### Searching among films with (001) faces that contain sulfur for a target electron affinity

Out of 12 films with (001) faces that contain sulfur, we wanted the one whose electron affinity is 4.067 eV, give or take 0.100 eV. Each candidate was calculated in turn with PBE, using GPAW.

The table below lists the mean nearest-neighbour distance for each candidate, as known from earlier calculations.

```
candidate       crystal structure                     film  mean nearest-neighbour distance (Å)
BiS2(001)                    C2/m                   22.0 Å                                2.429
SnS2(001)                   Fd-3m                    5.3 Å                                2.494
CdSbS2Cl(001)                Pnma                   12.8 Å                                2.508
AlGaS3(001)                  C2/m                   13.8 Å                                2.298
SrPbS2(001)                     –  12 Å, Pb at the surface                                2.865
SrMgS2(001)                     –  12 Å, Mg at the surface                                2.682
SrS(001)                        –  12 Å, Sr at the surface                                2.995
Si5S2O8(001)                    –    9 Å, S at the surface                                1.678
BaSrS2(001)                     –  12 Å, Ba at the surface                                3.030
Ti3S2O4(001)                    –    7 Å, S at the surface                                2.023
BaAg2SnS4(001)               I222                   12.5 Å                                2.541
Ge5S2O8(001)                    –    9 Å, S at the surface                                1.817
```

A helpful pattern from earlier work on films with (001) faces that contain sulfur is that those with a larger mean nearest-neighbour distance mostly have a smaller electron affinity. We can use that to decide which candidate to try.

The first candidate is Ti3S2O4(001), and its electron affinity comes out at 5.745 eV. The value is too high. Going to a larger mean nearest-neighbour distance leads to BaAg2SnS4(001) at 2.541 Å, which gives 4.111 eV. This is close enough to the target of 4.067 eV, so the search ends here, after two runs.